Which of 10 crystals of space group P3m1 has a bulk modulus of 129 GPa, within 4 GPa? We calculated the bulk modulus with revPBE in SIESTA 5.4.2, one candidate at a time. Earlier calculations give the mean nearest-neighbour distance of every candidate. These values are listed below.

```
candidate,mean nearest-neighbour distance (Å)
YAlN2,2.0033
MgSnN2,2.0938
MgSnP2,2.5380
Pb2SeS,3.0026
MgCd3Te4,2.8931
MgSnAs2,2.6497
GaInSb2,2.7824
ZnSiN2,1.8020
Al3P2N,2.1579
Al3As2P,2.4471
```

Among crystals of space group P3m1, a larger mean nearest-neighbour distance mostly goes with a lower bulk modulus, according to earlier results. This trend guided the search.

1. We began with MgCd3Te4, which gives 29 GPa.
2. To raise the result, we chose YAlN2, whose mean nearest-neighbour distance is smaller (2.0033 Å). This gives 128 GPa.

This crystal meets the target of 129 GPa, and the search ends.